**Selecting among crystals of three elements by transverse speed of sound**

The search covers 8 crystals of three elements, looking for a transverse speed of sound of 2.17 km/s with a tolerance of 0.10 km/s. Each candidate is calculated separately with PBEsol in VASP.

For each candidate, the mean nearest-neighbour distance is known from earlier calculations and appears in the following table.

| candidate | structure | mean nearest-neighbour distance (Å) |
|---|---|---|
| Li4SiO4 | Cmcm | 1.7765 |
| OsAsP | P2_12_12 | 2.3672 |
| Y2Sc3N5 | R-3m | 2.2976 |
| TaGaO4 | P2/c | 1.9327 |
| YAuSn | half-Heusler | 2.8737 |
| AlInP2 | P3m1 | 2.4118 |
| Na4SeS | P4/mmm | 2.8523 |
| GaBN2 | P-4m2 | 1.7030 |

Within crystals of three elements, those with a larger mean nearest-neighbour distance have mostly shown a lower transverse speed of sound in earlier results, and the selection follows this rule.

The first candidate is OsAsP, with a transverse speed of sound of 3.68 km/s. The next candidate, YAuSn, has a larger mean nearest-neighbour distance of 2.8737 Å, chosen because the last result was too high. Its result is 2.20 km/s. This crystal meets the target of 2.17 km/s, so the search ends after two runs.